We look for the pressure that gives ZrHfO4 (P-4m2) a change in volume per atom of −3.64 %, to within 0.20 %. Each run is a PBEsol calculation in Quantum ESPRESSO. For this search, the available settings are 3, 6, 9 and 12 GPa. Values in between cannot be calculated.

First try: 3 GPa. This gives −1.49 %. The first run used the setting at one end of the range. Its result was too high. Only settings on one side remain, so 9 GPa comes next. It gives −4.10 %. The target lies between the results at 3 GPa and 9 GPa. So 6 GPa, between the two, comes next. It gives −2.85 %. So no available setting works. The neighbours 6 GPa and 9 GPa bracket −3.64 %, but both results fall outside the tolerance. 9 GPa is closest, with −4.10 %. A straight line through the two results meets the target at roughly 7.9 GPa.